The question taken up next concerns ThMnSe3 (Cmcm): which share of Se replaced by P gives it a lattice parameter b of 11.187 Å, to within 0.060 Å? It is settled by calculations with PBEsol in the unnamed code. Calculations are available at 0, 5.56, 8.33 and 16.67 % and at no other settings.

We begin at 5.56 %, where the calculation yields 12.022 Å. Too high as it stands, the result leaves open which direction to take, so a second calculation follows at 16.67 %. It yields 11.156 Å. The target of 11.187 Å is thereby met within the tolerance, after two runs in all.